The task is to find which of 9 crystals that contain manganese has a longitudinal speed of sound of 6.71 km/s, within 0.08 km/s. The longitudinal speed of sound is calculated one candidate at a time with PBEsol in VASP 6.6.1.

From earlier calculations, the volume per atom of each candidate is already known:

```
candidate	structure	volume per atom (Å³)
Sr2MnO3	Immm	14.34
SrMnSO6	P312	11.62
MnBe3Se4	P-43m	18.66
MnCoNiPd	Pmm2	12.20
MnCoS	half-Heusler	12.75
MnAlFe2	Heusler	10.98
MnAl2	fluorite	16.64
CaMn	CsCl type	23.62
MnZnC2O6	R-3	9.71
```

The choice is guided by earlier results for crystals that contain manganese: in those, a larger volume per atom mostly came with a lower longitudinal speed of sound. Starting with MnBe3Se4, the calculated longitudinal speed of sound is 5.12 km/s. Too low, so the next choice is a crystal whose volume per atom is smaller. That is MnCoNiPd, at 12.20 Å³, and it comes out at 5.61 km/s. This is less than the target, which points toward a smaller volume per atom. MnZnC2O6, with 9.71 Å³, gives 6.75 km/s. That is close enough to 6.71 km/s, so the search stops with this crystal.